Calculations with MS2 in GPAW are used to identify which of 12 crystals of three elements reaches a band gap of 3.8 eV, within 0.2 eV, by taking the candidates one at a time. Before these calculations, the crystal structures had been relaxed with a different method, namely PBEsol. Below, the candidates are listed together with their mean atomic mass, which is already known.

```
candidate         structure  mean atomic mass (u)
In3SbAs2               P3m1                102.68
AlBO3                  R-3c                 17.16
Rb4MoS4               P-43m                 62.90
TiSiGe                 F222                 49.53
Zr3HfO8                C2/c                 48.35
GaInSb2               P-4m2                107.02
LiNbO3                  R3c                 29.57
SrAs2O6               P-31m                 37.05
PbZrO3     cubic perovskite                 69.28
Al2SbAs                P3m1                 62.66
Al4Ni3Pt             P4/mmm                 59.89
Si4GeC                   Pm                 32.83
```

Among crystals of three elements, a higher mean atomic mass has mostly gone together with a smaller band gap in earlier results, and the search uses this to decide which candidate to try. We start with Al4Ni3Pt, for which the calculation gives 0.0 eV. That result is too low, so a crystal with a lower mean atomic mass comes next: AlBO3, whose mean atomic mass is 17.16 u. It gives 6.5 eV. Drawing a straight line through the two latest results, we expect the target near a mean atomic mass of 34.91 u. The closest remaining candidate is Si4GeC (32.83 u), which yields 0.0 eV. If the last two results are joined by a straight line, the target falls at a mean atomic mass of about 23.67 u. The nearest candidate still available is LiNbO3, at 29.57 u, with a result of 3.8 eV. This is within the tolerance around the target of 3.8 eV, so the crystal sought has been found.